**Tuning the volume per atom of SrTiO3 (Amm2) by varying the strain along [001] under uniaxial stress**

The task is to find the strain along [001] under uniaxial stress at which SrTiO3 (Amm2) has a volume per atom of 11.80 Å³, within 0.02 Å³. The calculations are carried out with r2SCAN in VASP. Calculations are possible at -3, 0, +1.5 and +3 %, but not at any setting in between.

A first run at +3 % yields 12.24 Å³.

The current value is too high, and stretching a crystal usually gives it more volume. This points towards +1.5 %, where the result is 12.12 Å³.

A linear estimate from the last two runs puts the target at about −2.5 %. The nearest setting we can use is −3 %, giving 11.81 Å³.

That is within the tolerance, so the search finishes after three runs.